# Reaching a chosen volume per atom in TaMo2 (Fmmm) by adjusting biaxial strain in the (001) plane

The question here concerns TaMo2 (Fmmm): what biaxial strain in the (001) plane brings its volume per atom to 16.66 Å³, give or take 0.02 Å³? Calculations with PBE, carried out in VASP 6.6.1, provide the answer. The calculations, however, can only be carried out at -0.75, 0, +0.75 and +1.5 %, and at no other settings.

The first run, at +1.5 %, gives 16.79 Å³.

The result up to this point is too high. It is known that stretching a crystal usually gives it more volume, so the setting has to be shifted accordingly, and with +0.75 % the calculation gives 16.66 Å³.

That is within the tolerance around the target of 16.66 Å³, which brings the search to an end.